The aim was a lattice parameter a of 3.374 Å for TaReSe4 (P-6m2), within 0.001 Å, by varying the pressure. Calculations used PBE+D3(BJ) in GPAW. Only 0, 0.5, 1 and 1.5 GPa are available as settings for the runs.

Starting at 0 GPa, we obtain 3.384 Å.

It is known that pressure usually shortens the lattice parameters. The result so far was too high, so the next setting was 0.5 GPa. This gave 3.374 Å. The target was 3.374 Å, and this result is within the tolerance. The search ended after two runs.